## Selecting among crystals of space group Pmma that contain germanium by Young's modulus

For 9 crystals of space group Pmma that contain germanium, the Young's modulus is calculated with MACE-MPA-0 in MACE, candidate by candidate, until one reaches 77.36 GPa within 7.00 GPa.

The table below collects the mean nearest-neighbour distance of all candidates, as obtained in earlier calculations.

```
candidate  mean nearest-neighbour distance (Å)
Co3PdSiGe                                 2.38
LaGeNO2                                   2.07
PdIr3SiGe                                 2.50
ZrPtGe2                                   2.68
PdPt3SiGe                                 2.52
ZnCdGeO4                                  1.98
HfTiGe2                                   2.69
ZnGeSnO4                                  2.07
SrCaGe2O6                                 2.06
```

Among crystals of space group Pmma that contain germanium, a larger mean nearest-neighbour distance mostly goes with a lower Young's modulus, according to earlier results. This guides the choice of candidates. The search starts with ZrPtGe2, which gives 126.66 GPa. The result is too high, so the next candidate has a larger mean nearest-neighbour distance: HfTiGe2, with 2.69 Å. It gives 81.62 GPa. The result for HfTiGe2, 81.62 GPa, lies within the tolerance, and the search stops after two runs.